Search of crystals that contain potassium for a given elastic constant C44

Among 13 crystals that contain potassium, one with an elastic constant C44 of 26.50 GPa, within 0.90 GPa, is sought. Candidates are calculated one at a time with LDA in CP2K.

For each candidate, the mean nearest-neighbour distance from earlier calculations is as follows.

| candidate | mean nearest-neighbour distance (Å) |
|---|---|
| KTlBr2 (P-3m1) | 3.212 |
| CsKTe (half-Heusler) | 3.637 |
| CsKS (half-Heusler) | 3.296 |
| KBiO3 (cubic perovskite) | 2.275 |
| KSbO3 (R-3) | 2.117 |
| CsKSe (half-Heusler) | 3.419 |
| KHgSb (P6_3/mmc) | 3.061 |
| RbKSn2O3 (R-3m) | 2.290 |
| KScTe2 (R-3m) | 3.022 |
| RbKIBr (R3m) | 3.315 |
| KInSe2 (I4/mcm) | 2.795 |
| KYMgN2 (P-4m2) | 2.377 |
| K2Te (antifluorite) | 3.447 |

In earlier results for crystals that contain potassium, the elastic constant C44 is mostly lower where the mean nearest-neighbour distance is larger. Candidates are chosen accordingly. KHgSb comes first and gives 10.74 GPa. Too low, hence a smaller mean nearest-neighbour distance. KYMgN2, at 2.377 Å, gives 2.97 GPa. Contrary to the rule of thumb, the value for KYMgN2 departs from the target. Other factors than mean nearest-neighbour distance matter, and the search goes on. Since the value is too low, the search moves to a smaller mean nearest-neighbour distance: KSbO3 (2.117 Å), giving 26.94 GPa. The value falls inside the tolerance, so the search stops with this crystal.